For Mn2SeS (P3m1), the biaxial strain in the (10-10) plane is sought at which a mean nearest-neighbour distance of 2.477 Å is obtained, with a tolerance of 0.001 Å. All runs were carried out with PET-OMat-S in UPET. The settings accessible to the calculations are restricted to -0.8, 0, +0.8 and +1.6 %.

The initial run is performed at 0 % and gives 2.475 Å.

Because stretching a crystal usually moves its atoms apart, and the current value is too low, the search was moved to +0.8 %. There, 2.480 Å was obtained. The results for 0 % and +0.8 %, two adjacent settings, lie on either side of 2.477 Å, and both lie outside the tolerance. 0 % gives the closest value, 2.475 Å. A linear estimate between the two results places the target at about +0.32 %.